Screening crystals of space group Cmm2 for a target formation energy

The search covered 12 crystals of space group Cmm2, and the aim was a formation energy of −0.6079 eV/atom, within 0.1000 eV/atom. The formation energy was obtained for each candidate in turn with LDA in VASP.

The table below lists the volume per atom of the candidates, taken from earlier calculations.

| candidate | volume per atom (Å³) |
|---|---|
| ZnCd3Te2Se2 | 28.6 |
| LuHf2NbO8 | 12.2 |
| Si2Ge3Pb2C | 22.0 |
| Y3Sc5N8 | 12.1 |
| TiIrRu2O8 | 10.2 |
| SiGeSn2S8 | 20.3 |
| WTeSe3O3 | 25.2 |
| Y3In5N8 | 12.9 |
| SiGeSn2O8 | 10.1 |
| Hf2VIrO8 | 11.0 |
| AlGa3As2N2 | 15.8 |
| TiTaNbMo3 | 15.7 |

Earlier results for crystals of space group Cmm2 had shown that those with a larger volume per atom mostly had a higher formation energy, and this guided the choice. The first crystal calculated was ZnCd3Te2Se2. Its formation energy came out at −0.4443 eV/atom. The value lay above the target. The next candidate therefore had a smaller volume per atom: WTeSe3O3, with 25.2 Å³, which gave −0.6166 eV/atom. With this, the crystal in question had been found, and the search concluded.